Which of 9 films with (11-20) faces has an ionisation energy of 5.244 eV, within 0.060 eV? Candidates were calculated one at a time with r2SCAN+SOC in the unnamed plane-wave code. The structures used here came from an earlier relaxation with r2SCAN.

Values of the band gap from earlier calculations are given below for all candidates.

| candidate | crystal structure | film | band gap (eV) |
|---|---|---|---|
| InP(11-20) | wurtzite | 10.4 Å | 1.65 |
| BaHfAs2(11-20) | R-3m | 4.0 Å | 1.31 |
| Sr2Au2AsP(11-20) | P-6m2 | 11.0 Å | 0.19 |
| CuSiAsS(11-20) | R3m | 9.4 Å | 0.43 |
| Ge3Sn(11-20) | P3m1 | 8.3 Å, H-capped | 1.33 |
| SrCuAs(11-20) | P6_3/mmc | 6.3 Å | 0.45 |
| HgGeS(11-20) | P3m1 | 10.7 Å | 1.17 |
| InCdSbS(11-20) | R3m | 8.8 Å | 1.44 |
| CuGeAsSe(11-20) | R3m | 3.9 Å | 1.11 |

The candidates were ordered using earlier results for films with (11-20) faces: in those, a larger band gap mostly meant a higher ionisation energy. The first candidate was BaHfAs2(11-20), with an ionisation energy of 3.985 eV. Too low, so the search moved to a larger band gap, choosing InP(11-20) at 1.65 eV. It gave 5.510 eV. By a straight line through the last two points, the target lay at a band gap of about 1.59 eV. Among the remaining candidates InCdSbS(11-20) was nearest (1.44 eV) and gave 5.266 eV. This one fell within the tolerance and was taken as the result of the search for 5.244 eV.